Here the strain normal to the plane of NaNO2 (Imm2) should come out at 0.277 %, within 0.050 %. The unknown is the biaxial strain in the (010) plane. We search for it with r2SCAN runs in GPAW. Only a fixed set of settings is allowed: -1, -0.5, +0.5 and +1 %.

At -1 %, the starting point, the value is 0.515 %. The result so far is too high. Physics gives a guide here: a crystal that is stretched in a plane usually gets thinner across it. Following it, we choose +0.5 % and obtain -0.250 %.

Fit a straight line to the last two points. It meets the target at about -0.53 %. So the next run is at -0.5 %, the nearest setting, and gives 0.255 %. This meets the target of 0.277 %. We stop here.

For reference, the runs are set out below in the order in which they were done.

| strain (%) | normal strain (%) |
|---|---|
| -1 | 0.515 |
| 0.5 | -0.250 |
| -0.5 | 0.255 |